**Adjustment of thickness of a film with (10-10) faces to set the ionisation energy of AlN (P6_3/mmc)**

Calculations with PBE in Quantum ESPRESSO were used to find the thickness of a film with (10-10) faces giving AlN (P6_3/mmc) an ionisation energy of 5.0 eV, within 0.1 eV. Only the settings 5.7, 8.6, 11.5 and 14.3 Å were available for the runs.

The first run, at 11.5 Å, gave 4.7 eV. The result fell short of the target, but a single run gave no direction. A second run at 8.6 Å gave 4.8 eV. The right way, but not far enough: a run at 5.7 Å, further along, gave 5.0 eV. The value lay within the tolerance, which ended the search.